Among 10 crystals that contain palladium, we look for an elastic constant C11 of 316 GPa within 9 GPa. Candidates are run one after another, with SevenNet-l3i5 in SevenNet 0.13.0. We already have the volume per atom of every candidate from earlier calculations. The table shows them.

| candidate | structure | volume per atom (Å³) |
|---|---|---|
| Co2PdPt | P4mm | 13.6 |
| Pd3Pt | Cu3Au type | 15.5 |
| AuPdSn4 | P4/mmm | 24.9 |
| FePd6Pt | P4/mmm | 15.0 |
| Pd4GePb | P-6m2 | 16.9 |
| Co2Ni2Pd | R-3m | 11.8 |
| BaPd4O8 | R-3m | 16.2 |
| Ni2Pd | P-6m2 | 12.5 |
| CuPd5Sn6 | P-3m1 | 20.5 |
| Ni2PdSn | Heusler | 14.2 |

Among crystals that contain palladium, volume per atom and elastic constant C11 mostly move in opposite directions: a larger volume per atom tends to mean a lower elastic constant C11. This guides our choice. For BaPd4O8, the first candidate, the elastic constant C11 is 175 GPa. The value is below the target. We move to a smaller volume per atom and try Co2Ni2Pd (11.8 Å³), which gives 322 GPa. That matches 316 GPa. The search ends after two runs.